### Finding the biaxial strain in the (110) plane at which Mg2NiAu (P4/mmm) has the Fermi velocity we want

Here is the question. At which biaxial strain in the (110) plane does the Fermi velocity of Mg2NiAu (P4/mmm) reach 6.816 ×10⁵ m/s, within 0.010 ×10⁵ m/s? We answer it with revPBE calculations in SIESTA 5.4.2. The catch is that runs exist for -1, -0.5, 0, +0.5 and +1 % and for nothing in between.

At 0 %, the first run gives 6.681 ×10⁵ m/s.

The result is too low. We need a second point to see the trend. At −0.5 % we get 6.749 ×10⁵ m/s.

Draw a straight line through the last two runs. It hits the target at about −0.99 %. The nearest setting we can use is −1 %, and it gives 6.811 ×10⁵ m/s.

This is close enough to 6.816 ×10⁵ m/s. We are done, after three runs.